This search asks which of 15 crystals of two elements reaches an elastic constant C11 of 252.27 GPa, within 10.00 GPa. The elastic constant C11 is computed for a single candidate at each step, with PET-OMat-S in UPET.

Earlier calculations give the volume per atom of each candidate, listed below.

```
candidate            volume per atom (Å³)
Ta4W3 (R3m)                          17.8
HfCo3 (R-3m)                         12.8
TaRh (P4/nmm)                        16.3
ZrO2 (P4_2/nmc)                      11.6
Lu5Sn3 (P6_3/mcm)                    26.5
Cr3Re (P4/mmm)                       12.6
ScAs (rock salt)                     20.7
VRh3 (Cu3Au type)                    13.7
Li3Cd (Fm-3m)                        18.2
InGe (zinc blende)                   30.6
SiGe2 (P3m1)                         22.6
AlN (wurtzite)                       10.6
Mo3Te (Fm-3m)                        16.9
NbMo2 (cubic Laves)                  17.3
ZrB (rock salt)                      14.8
```

Earlier results give us a hint for crystals of two elements. Those whose volume per atom is larger mostly have an elastic constant C11 that is lower, so we pick candidates with that in mind. For Mo3Te, the first candidate, we obtain 209.28 GPa. Too low. We move to ZrB, whose volume per atom is smaller at 14.8 Å³, and get 345.71 GPa. The last two results, joined by a straight line, call for a volume per atom of about 16.2 Å³. We take TaRh, the nearest remaining match at 16.3 Å³, and get 256.26 GPa. That is a hit: TaRh gives 256.26 GPa, close enough to 252.27 GPa, found after three runs.